Matching a required maximum zone-centre phonon frequency without LO shift within a set of crystals that contain strontium

Which of 8 crystals that contain strontium has a maximum zone-centre phonon frequency without LO shift of 805.90 cm⁻¹, within 10.00 cm⁻¹? This was determined by calculating the maximum zone-centre phonon frequency without LO shift of one candidate at a time in MACE 0.3.16 with MACE-MPA-0. For each candidate, volume per atom is already known from earlier calculations and is listed here:

```
candidate	structure	volume per atom (Å³)
Sr3TiO5	I4/mcm	15.73
SrPd4O8	R-3m	15.63
Sr2RuBiO6	P4/mmm	14.82
Sr2CdOsO6	Fm-3m	14.38
Sr2YSbO6	I4/m	14.53
SrZrAl2O6	R32	10.53
SrCaHf2O6	Amm2	14.17
Sr4N2O	I4/mmm	21.82
```

Since earlier results for crystals that contain strontium show that a lower maximum zone-centre phonon frequency without LO shift is mostly found together with a larger volume per atom, the candidates were chosen accordingly. The first candidate is Sr4N2O, for which a maximum zone-centre phonon frequency without LO shift of 435.65 cm⁻¹ is obtained. As the result is below the target, SrCaHf2O6 was chosen next for its smaller volume per atom (14.17 Å³). This gives 803.66 cm⁻¹. This crystal meets the tolerance and is the one that was looked for.